The task is to find, among 13 crystals of three elements, a crystal whose band gap is 4.30 eV, with a tolerance of 0.10 eV. Each candidate is calculated in turn using PBEsol in GPAW. Previous calculations provide the formation energy of each candidate, and the table below gathers them together.

```
candidate          formation energy (eV/atom)
NbWC2 (Imm2)                           −0.228
Cs2HF (R-3m)                           −1.425
Ge5PbC6 (P3m1)                          0.632
ZrHfO4 (Pmc2_1)                        −3.339
HgCdSe2 (P4/mmm)                       −0.300
KAg3Se2 (C2/m)                         −0.395
Ag2BrCl (P3m1)                         −0.383
NaRu3Si2 (P6/mmm)                      −0.012
CuAg5Sn2 (Pmm2)                        −0.017
Ge3SnO8 (Cmmm)                         −1.731
Fe6SiSn (R-3m)                         −0.143
TiZnCl6 (R-3)                          −1.381
ZnPbS2 (Cm)                            −0.473
```

Since earlier results for crystals of three elements show the band gap mostly to be smaller when the formation energy is higher, the candidates are chosen with this in mind. Starting with Ag2BrCl, we obtain a band gap of 0.93 eV. Since the value falls short of the target, the next candidate should have a lower formation energy. This is ZrHfO4, at −3.339 eV/atom, which yields 4.27 eV. Since this agrees with 4.30 eV, the crystal sought has been found, after two runs.